The Grüneisen parameter of GaAs (zinc blende) as a function of pressure

For GaAs (zinc blende), we seek the pressure that brings the Grüneisen parameter to 0.57, allowing a deviation of 0.01. The values come from UPET calculations with PET-OMAD-S. Calculations are available at 0, 2, 4 and 6 GPa and at no other settings.

A first calculation is made at 2 GPa and returns 0.64.

With only one value, and that one above the target, the direction of the next step is not yet known. A run at 4 GPa is therefore added, giving 0.57.

The target of 0.57 is thereby met within the tolerance, after two runs in all.